The aim is to find, among 11 crystals of space group R3m, one with a minimum optical phonon frequency of 26.9 cm⁻¹, within 6.0 cm⁻¹. Candidates are calculated one by one with PBEsol in VASP. The mean atomic mass of each candidate is already known and is listed below.

<table>
<tr><th>candidate</th><th>mean atomic mass (u)</th></tr>
<tr><td>NaCNO</td><td>16.3</td></tr>
<tr><td>Ga5Sb3P2</td><td>77.6</td></tr>
<tr><td>CdSiN2</td><td>42.1</td></tr>
<tr><td>ZnHgO2</td><td>74.5</td></tr>
<tr><td>VSiC2</td><td>25.8</td></tr>
<tr><td>TiNbPC</td><td>45.9</td></tr>
<tr><td>AlGa3InSb5</td><td>96.0</td></tr>
<tr><td>GaCuTeS</td><td>73.2</td></tr>
<tr><td>Ge2TeSe</td><td>88.0</td></tr>
<tr><td>MgCd3SeS3</td><td>67.1</td></tr>
<tr><td>MgSnSeC</td><td>58.5</td></tr>
</table>

Earlier results for crystals of space group R3m show that those with a higher mean atomic mass mostly have a lower minimum optical phonon frequency. This guides the choice. The search starts with MgCd3SeS3, which gives 49.2 cm⁻¹. Since the value is above the target, a candidate with a higher mean atomic mass follows: Ga5Sb3P2, at 77.6 u. Result: 35.1 cm⁻¹. A straight line through the last two results puts the target at a mean atomic mass of about 83.7 u. Of the remaining candidates, Ge2TeSe comes nearest, with 88.0 u. It gives 52.0 cm⁻¹. The result for Ge2TeSe moved away from the target, against the rule of thumb. Mean atomic mass alone does not decide the outcome. The search continues. Since the value is above the target, a candidate with a higher mean atomic mass follows: AlGa3InSb5, at 96.0 u. Result: 28.4 cm⁻¹. The target value 26.9 cm⁻¹ is met by this crystal, and the search stops.